## Finding the number of layers at which WS2 (R3m) reaches a target band gap

The question: at which number of layers does the band gap of WS2 (R3m) reach 0.92 eV, within 0.05 eV? We answer it with PBE+D3(BJ) calculations in VASP. The setting is limited to a fixed set. It can take 1, 2, 3 and 5 layers, and nothing in between.

Starting at 2 layers gives 1.38 eV. The value is too high. We do not yet know the direction, so we try 1 layer. This gives 1.92 eV.

Wrong direction. Next run: 5 layers, on the other side. Result: 0.95 eV. That is close enough to 0.92 eV. We stop here.